# Selection by maximum zone-centre phonon frequency without LO shift among crystals of space group P4/mmm

The 9 crystals of space group P4/mmm are searched for a maximum zone-centre phonon frequency without LO shift of 204.7 cm⁻¹, within 8.0 cm⁻¹, by calculating one candidate at a time with PBE in GPAW 26.7.0.

Earlier calculations provide the bulk modulus of every candidate, listed below.

| candidate | bulk modulus (GPa) |
|---|---|
| NaCuCl2 | 37.7 |
| Al2CoRu | 188.2 |
| NaCuBr2 | 32.0 |
| Ge2SeS | 61.1 |
| LiAgCl2 | 37.7 |
| CuAgCl2 | 48.2 |
| NaCuI2 | 25.9 |
| Ba2ZrSnO6 | 144.6 |
| LiAlAg2 | 68.4 |

In earlier results for crystals of space group P4/mmm, the maximum zone-centre phonon frequency without LO shift is mostly higher where the bulk modulus is higher. Candidates are chosen accordingly. First candidate: LiAgCl2, giving 194.8 cm⁻¹. This is too low, so a crystal with a higher bulk modulus comes next: CuAgCl2, with 48.2 GPa. It gives 204.5 cm⁻¹. With the result inside the tolerance of the target, this crystal is the one sought. The search took two runs.